At which biaxial strain in the (0001) plane does the in-plane stress of HgTe (P3_221) reach 0.139 GPa, within 0.030 GPa? Calculations with PBE in the unnamed plane-wave code answer this. Values are available at -2, -1, +1 and +2 %. Other settings have no entries.

First run: at +2 %, 0.230 GPa. The last value was too high. It is known that more stretching needs more tensile stress. The next run therefore uses -1 %, and the result is -0.168 GPa. By a straight line through the last two points, the target lies at about +1.3 %. Nearest setting: +1 %. Result: 0.129 GPa. This matches the target of 0.139 GPa within the tolerance. The search stops after three runs.

Below is the full list of runs, in the order they were made.

| strain (%) | in-plane stress (GPa) |
|---|---|
| 2 | 0.230 |
| -1 | -0.168 |
| 1 | 0.129 |